Screening crystals that contain phosphorus by effective hole mass

One of 13 crystals that contain phosphorus is to be found whose effective hole mass is 0.73 mₑ, to within 0.02 mₑ. PBEsol calculations in VASP 6.6.1 treat one candidate at a time. Earlier calculations give the band gap of each candidate:

```
candidate   structure  band gap (eV)
Al4PN3             Pm           0.47
Al2BP3          I-4m2           0.72
Ga3SbP2          Imm2           0.64
SiGeP2O          P2_1           0.99
Al5SbAs2P2         P1           1.14
B6P              R-3m           2.39
Al5GaPN5           Cm           1.52
Ga4As3P          Pmm2           0.73
Ca2Mg4Bi3P       P3m1           0.48
AlGa3SbP3        Pmm2           0.68
Ga4InP5           I-4           1.51
AlIn3P4           R3m           0.99
Al3Ga2As4P       Imm2           1.20
```

For crystals that contain phosphorus, a larger band gap has mostly gone with a larger effective hole mass in earlier results, and the choice follows this.

For Ga4As3P, the first candidate, the effective hole mass is 0.12 mₑ. The value falls short of the target, so the choice moves to a larger band gap. Al5GaPN5 (1.52 eV) gives 0.72 mₑ. The search is over: this is the crystal sought. Total: two runs.